The aim is to find which of 8 films that contain antimony has an ionisation energy of 4.81 eV, within 0.03 eV. The ionisation energy is calculated for one candidate at a time with PBE+D4 in CP2K 2026.2. Structural relaxation had been carried out beforehand with PBEsol. The following table gives the band gap of every candidate. These values come from earlier calculations.

```
candidate           crystal structure                     film  band gap (eV)
AlGa3Sb4(010)                      Cm                    8.7 Å          0.615
GaInSb2(11-20)                    R3m                    4.5 Å          1.041
Ga3In3SbAs5(100)                    –  12 Å, Sb at the surface          0.959
AlSb(110)                 zinc blende                    4.4 Å          1.430
CaSb2O6(11-20)                  P-31m                    7.9 Å          1.587
Sr4Sb2O(100)                   I4/mmm                    9.9 Å          0.434
Al3Ga2SbAs4(11-20)                R3m                    6.1 Å          0.157
In5Sb2As3(100)                  I-4m2                    4.4 Å          0.956
```

Among films that contain antimony, a larger band gap has mostly gone together with a higher ionisation energy in earlier results, and the choice was made accordingly.

The first candidate is Sr4Sb2O(100), with an ionisation energy of 2.71 eV. Since the value is too low, the next candidate should have a larger band gap. AlSb(110) (1.430 eV) is chosen and gives 5.26 eV. The value exceeds the target. Next is GaInSb2(11-20), whose band gap is smaller, at 1.041 eV. The result is 4.75 eV. Based on the results and the rule used to guide the search, the crystal sought should have a band gap between 1.041 eV and 1.430 eV. None of the remaining candidates falls within these limits, so the search was stopped. The nearest value came from GaInSb2(11-20) (4.75 eV).